Using VASP with LAK, we search for the strain along [001] under uniaxial stress at which the band gap of HfTiO4 (Pc) equals 3.800 eV to within 0.004 eV. All structures had first been relaxed with r2SCAN, and the calculations were then done on those structures. We are restricted here to a fixed set of settings, namely -1.5, -0.75, 0, +0.75 and +1.5 %.

A first run at +1.5 % gives a value of 3.746 eV.

Since the first run sat at an extreme setting and gave too low a value, only one direction is left to search. The next run used 0 %. It gave 3.797 eV. Since this falls within the tolerance, the search ends after two runs.